Searching crystals that contain bromine for a given density

The candidates are 10 crystals that contain bromine. The goal is a density of 2.746 g/cm³, within 0.100 g/cm³. Each candidate is calculated separately with PBEsol in the unnamed code.

The search uses the known mean atomic mass of each candidate, given below.

```
candidate          structure  mean atomic mass (u)
NaHgBr3     cubic perovskite                    93
NaCoBr3     cubic perovskite                    64
BeBr2                  Fm-3m                    56
CoBr                  P6/mmm                    69
HBr                   I4/mmm                    40
Sr2OsBrO3             P4/nmm                    70
MnBr2              CdI2 type                    72
Rb2SnBr6               Fm-3m                    85
AgBr               rock salt                    94
Cs2AgBiBr6             Fm-3m                   106
```

Earlier results for crystals that contain bromine show that those with a higher mean atomic mass mostly have a higher density. This guides the choice of candidates.

Sr2OsBrO3 is calculated first. It gives 6.789 g/cm³.

The target is lower than this result. The next choice is HBr, whose mean atomic mass is lower, at 40 u. It gives 2.711 g/cm³.

With 2.711 g/cm³, HBr meets the target. In total, two runs were made.